Which of 10 crystals that contain scandium has a band gap of 4.0 eV, within 0.2 eV? The band gap is calculated with PBEsol in the unnamed code, one candidate at a time. Below is the mean nearest-neighbour distance for each candidate, as found in earlier calculations.

```
candidate	structure	mean nearest-neighbour distance (Å)
Sc2CuO4	I4/mmm	1.9938
La2ScInO6	P2_1/c	2.1637
ScGa3C3	P6_3/mmc	2.0806
ScAlO3	R-3c	1.9107
La2ScAlO6	C2/m	2.0193
Sc2AlGaN4	I-4	1.9615
Ba2ScRuO6	Fm-3m	2.1477
ScZnGaO4	R3m	1.9618
Sc3O	P6_322	2.2222
ScTl3C3	P6_3/mmc	2.3336
```

Earlier results for crystals that contain scandium suggest that a larger mean nearest-neighbour distance usually comes with a smaller band gap. The search uses this.

1. The search starts with ScGa3C3, which gives 0.3 eV.
2. Below the target. ScAlO3 has a smaller mean nearest-neighbour distance, 1.9107 Å, and gives 4.0 eV.

This is the crystal that was looked for, so the search ends.